# Searching among bismuth-doped crystals for a crystal with a target change in volume per atom

This experiment searches 9 bismuth-doped crystals for a change in volume per atom of 2.55 %, allowing 0.30 % either way. Each candidate is calculated separately with PBE, using CP2K 2026.2.

Before the search starts, the distance to the site's neighbours of the candidates is already available from earlier calculations. The values are collected here.

| candidate | crystal structure | defect | mean distance to neighbours (Å) |
|---|---|---|---|
| SnSe2 | I4_1/amd | Bi-doped, cell of 24 atoms | 2.909 |
| CsCaYTe3 | Cmcm | Bi-doped, cell of 36 atoms | 3.245 |
| ReMoTe2S2 | Imm2 | Bi-doped, cell of 24 atoms | 2.868 |
| Si2GeSn | R3m | Bi-doped, cell of 28 atoms | 2.720 |
| Si2Ge3Sn | P3m1 | Bi-doped, cell of 24 atoms | 2.750 |
| RuTe2 | Pa-3 | Bi-doped, cell of 24 atoms | 2.805 |
| Au2Pb | cubic Laves | Bi-doped, cell of 24 atoms | 3.395 |
| Si3Ge2 | R-3m | Bi-doped, cell of 30 atoms | 2.705 |
| GeO2 | P4_2/mnm | Bi-doped, cell of 24 atoms | 2.163 |

Among bismuth-doped crystals, a larger distance to the site's neighbours has mostly gone together with a smaller change in volume per atom in earlier results. The search uses this as a guide.

We start with Bi-doped GeO2. Its change in volume per atom comes out as 8.10 %. Because the last result exceeds the target, Bi-doped Si2GeSn is taken next for its larger distance to the site's neighbours of 2.720 Å. Its result is 0.91 %. A straight line through the last two results puts the target at a distance to the site's neighbours of about 2.593 Å. Of the remaining candidates, Bi-doped Si3Ge2 comes nearest (2.705 Å), and it gives 2.39 %. With this the search is complete. This crystal meets the target of 2.55 % within the tolerance.